### Screening crystals that contain titanium for elastic constant C13

Calculations with rVV10 in the unnamed code, carried out for one candidate at a time, are used to find which of 16 crystals that contain titanium has an elastic constant C13 of 85.09 GPa within 4.00 GPa.

Earlier calculations give the volume per atom of each candidate, as listed in the following table.

```
candidate,structure,volume per atom (Å³)
Hf3TiTe8,R-3m,31.4
TiGaCl6,R3,23.9
Ba2TiRuO6,P4/mmm,13.2
ZrTiSe2S2,P3m1,22.9
TiNbSe,P4/nmm,19.2
TiSnSeS3,P3m1,22.7
Ti3WTe8,P-6m2,28.1
TiMo3Se8,P-6m2,21.7
TiMo3Te8,P-6m2,27.0
Ti2Se2C,I4/mmm,19.8
Ti2Te2C,I4/mmm,23.0
TiSnPb2O6,P4mm,14.5
TiN,rock salt,9.8
TiSnSe2S2,P3m1,23.3
TiInP2,P4/mmm,19.2
TiCu,NiAs type,16.5
```

The choice of candidates rests on a trend seen in earlier results for crystals that contain titanium, where a larger volume per atom mostly comes with a lower elastic constant C13.

1. The first candidate is Ti3WTe8, with an elastic constant C13 of 15.08 GPa.
2. Since the result is too low, TiCu is chosen next for its smaller volume per atom (16.5 Å³). Its calculation yields 87.51 GPa.

The result matches the target of 85.09 GPa within the tolerance, so this is the crystal that was looked for.